**Selecting from crystals that contain hydrogen by density**

The question is which of 11 crystals that contain hydrogen has a density of 5.545 g/cm³, within 0.300 g/cm³. The density is calculated for one candidate at a time with LDA in VASP. Known in advance, the mean atomic mass of the candidates is shown below.

| candidate | mean atomic mass (u) |
|---|---|
| BH3 (P2_1/c) | 3.5 |
| CaHBr (P4/nmm) | 40.3 |
| LiH (P-3m1) | 4.0 |
| ZrH (P4_2/mmc) | 46.1 |
| ZrH2 (rutile) | 31.1 |
| LuH2 (rutile) | 59.0 |
| LuH2 (fluorite) | 59.0 |
| Mg2FeH6 (Fm-3m) | 12.3 |
| NaH (CsCl type) | 12.0 |
| VH (NiAs type) | 26.0 |
| NaH (rock salt) | 12.0 |

In earlier results for crystals that contain hydrogen, the density is mostly higher where the mean atomic mass is higher. This is used to choose the next candidate. Starting with ZrH, the calculation gives 6.136 g/cm³. This is too high, so a crystal with a lower mean atomic mass is next: ZrH2, with 31.1 u. It gives 5.426 g/cm³. Thus the crystal being looked for is found after two runs.